The aim here is to find, among 13 crystals that contain aluminium, one with a maximum zone-centre phonon frequency without LO shift of 370 cm⁻¹ to within 10 cm⁻¹. Each candidate is calculated in turn using PBEsol in VASP 6.6.1.

The table below summarizes what earlier calculations give for the mean nearest-neighbour distance of each candidate.

```
candidate,mean nearest-neighbour distance (Å)
TaAl3 (P4/mmm),2.782
Al2NiCu (P3m1),2.459
MgAlPt2 (P2_1),2.570
Al3Ag2 (P-3m1),2.582
AlGa2As3 (Imm2),2.452
TiTaAlRu (P4mm),2.687
Al4Sb2AsP (I-42m),2.481
AlCd (Fd-3m),2.950
Mg2AlAuTe4 (I-42m),2.682
Al4GaSb5 (R3m),2.664
AlBiO3 (R-3c),2.003
AlMo4SiN2 (P-6m2),2.273
YAlN2 (P4/mmm),2.276
```

The choice is guided by earlier results for crystals that contain aluminium: those whose mean nearest-neighbour distance is larger mostly have a maximum zone-centre phonon frequency without LO shift that is lower.

Starting with TiTaAlRu, the calculation gives 291 cm⁻¹. The last result is too low, which points to a crystal with a smaller mean nearest-neighbour distance. For Al3Ag2, with 2.582 Å, we get 299 cm⁻¹. With the result below the target, we try Al4Sb2AsP, whose mean nearest-neighbour distance of 2.481 Å is smaller. Its result is 378 cm⁻¹. So this crystal is the one sought, found in three runs.